We want to find the share of Si replaced by Ge at which SiC (zinc blende) has a lattice parameter a of 4.4012 Å, to within 0.0100 Å, using PBE in VASP. Runs are only possible at the following settings: 0, 25, 50, 75 and 100 %.

Starting from 75 %, the result is 4.5475 Å.

Since the value is too high and one point alone gives no direction, we try 100 % next, which yields 4.6051 Å.

Drawing a straight line through the last two results puts the target near 12 %, so we run at 0 %, the closest setting available, and get 4.3794 Å.

Because the runs at 0 % and 75 % lie on either side of the target, we run at 50 % next and obtain 4.4908 Å.

The target now lies between the results at 0 % and 50 %, so the next run is at 25 %, between the two. It gives 4.4347 Å.

Between the neighbouring settings 0 % and 25 % the result passes the target of 4.4012 Å, yet neither of them lands within the tolerance. The closest we can get is 0 %, which gives 4.3794 Å. A linear estimate between the two places the target at about 10 %.